Selection of a crystal by electron affinity from sheets that contain sulfur

We screen 13 sheets that contain sulfur for an electron affinity of 4.00 eV, within 0.07 eV, calculating one candidate after another with rev-vdW-DF2 in VASP. Before the calculations, each structure was relaxed with PBE+D3(BJ). The band gap of each candidate is known from earlier calculations:

| candidate | form | band gap (eV) |
|---|---|---|
| ZrHf3Se7S | 2 layers | 0.38 |
| Sb2S3 | single layer | 0.75 |
| ZrSnS4 | single layer | 0.24 |
| MoSeS | single layer | 1.68 |
| WS2 | single layer | 1.93 |
| ReSeS | 2 layers | 1.26 |
| GaS | single layer | 2.50 |
| Hf3TiS8 | 2 layers | 0.53 |
| Mo2SeS3 | single layer | 1.70 |
| ZrS2 | parallel, S over S | 0.96 |
| MoS2 | turned 180°, S over a hollow | 1.24 |
| SnS2 | 2 layers | 1.45 |
| WTeS | 2 layers | 0.94 |

In sheets that contain sulfur, earlier results link a larger band gap mostly to a smaller electron affinity. This trend guides which candidate comes next.

The electron affinity of Sb2S3, the first candidate, comes out as 5.28 eV. The value is above the target. A candidate with a larger band gap, Mo2SeS3 at 1.70 eV, gives 4.22 eV. By a straight line through the two latest results, the target lies near a band gap of 1.90 eV. WS2, at 1.93 eV, is nearest and gives 3.98 eV. This crystal satisfies the target within tolerance and is the one sought.